### Selection of crystals of the CsCl type by elastic constant C11

The question was which of 13 crystals of the CsCl type had an elastic constant C11 of 114 GPa, within 6 GPa. The elastic constant C11 was calculated for one candidate at a time with MACE-MPA-0 in MACE 0.3.16. Earlier calculations had given the mean nearest-neighbour distance for each candidate, listed in the table below.

\begin{tabular}{lr}
\hline
candidate & mean nearest-neighbour distance (Å) \\
\hline
MnNi & 2.5409 \\
MnPt & 2.6979 \\
LiPt & 2.5557 \\
TiPt & 2.7568 \\
GdMg & 3.3104 \\
FeCo & 2.4743 \\
InPd & 2.8508 \\
MgAu & 2.8592 \\
MnPd & 2.7027 \\
ZnCu & 2.5665 \\
CoMo & 2.5820 \\
ScPd & 2.8701 \\
GaCo & 2.4957 \\
\hline
\end{tabular}

The choice of candidates followed earlier results for crystals of the CsCl type, in which a larger mean nearest-neighbour distance mostly came with a lower elastic constant C11. The calculation for FeCo, the starting candidate, gave 312 GPa. Since the value exceeded the target, the next candidate was GdMg, with a larger mean nearest-neighbour distance of 3.3104 Å. Its result was 55 GPa. Too low. The search moved to a smaller mean nearest-neighbour distance and chose MgAu, at 2.8592 Å, which gave 92 GPa. The straight line through the last two points reached the target at a mean nearest-neighbour distance near 2.5909 Å. The next candidate was therefore CoMo, whose mean nearest-neighbour distance is 2.5820 Å. It gave 132 GPa. A straight line through the last two results put the target at a mean nearest-neighbour distance of about 2.7067 Å. Of the remaining candidates, MnPd came nearest, at 2.7027 Å, and it gave 164 GPa. Against expectation, MnPd moved the result away from the target, showing that the mean nearest-neighbour distance did not settle the matter. To bring the value down, InPd was calculated next, its mean nearest-neighbour distance being 2.8508 Å and thus larger. The result was 117 GPa. The crystal therefore met the requirement, and the search stopped here.